## Finding the biaxial strain in the (10-10) plane that gives SiGe (P3m1) a target density

At which biaxial strain in the (10-10) plane does the density of SiGe (P3m1) reach 3.79 g/cm³, within 0.01 g/cm³? We answer this with r2SCAN calculations in the unnamed plane-wave code. Our choice is restricted to -1, 0, +1 and +2 %, because these are the only settings at which a run can be done.

We start at 0 % and obtain 3.91 g/cm³. The value so far is too high. Since stretching a crystal usually lowers its density, the next run uses +1 %, which gives 3.85 g/cm³. A linear estimate from the last two runs puts the target near +2.0 %. We run at +2 %, the closest available setting, and get 3.79 g/cm³. This is close enough to 3.79 g/cm³, so the search is complete after three runs.